# Finding the pressure at which WMoO6 (P2_1/m) reaches a target lattice parameter a

Calculations with PBE in GPAW 26.7.0 are used to determine the pressure at which the lattice parameter a of WMoO6 (P2_1/m) equals 6.520 Å, within a tolerance of 0.010 Å. Runs are available at 0, 4, 8 and 12 GPa and at no other settings.

Starting at 4 GPa, the value comes out as 6.621 Å. It is known that pressure usually shortens the lattice parameters. With the present value too high, the search therefore continues with 12 GPa, and the result is 6.517 Å.

With this value the target of 6.520 Å is met within the tolerance, and the search is finished. Exactly 6.520 Å would be expected at about 11.77 GPa, by interpolation between the runs.